Band gap of ZrO2 (I4_1/amd) as a function of biaxial strain in the (110) plane

For ZrO2 (I4_1/amd), which biaxial strain in the (110) plane gives a band gap of 3.799 eV, within 0.008 eV? Each run is a PBE calculation in FLEUR. The atomic positions and cells were relaxed with PBEsol before this step. Only the following settings are available: -3, -2, -1 and 0 %.

At 0 %, the first run gives 3.963 eV. A value that is too high at an end setting leaves one direction open. The search takes that direction. -2 % gives 3.870 eV. The last two runs define a straight line. It hits the target near -3.5 %. The run at -3 %, the nearest setting, gives 3.801 eV. The target was 3.799 eV. This result is within the tolerance, so the search ends.

All runs are collected below. They appear in the order in which they were made.

```
strain (%),band gap (eV)
0,3.963
-2,3.870
-3,3.801
```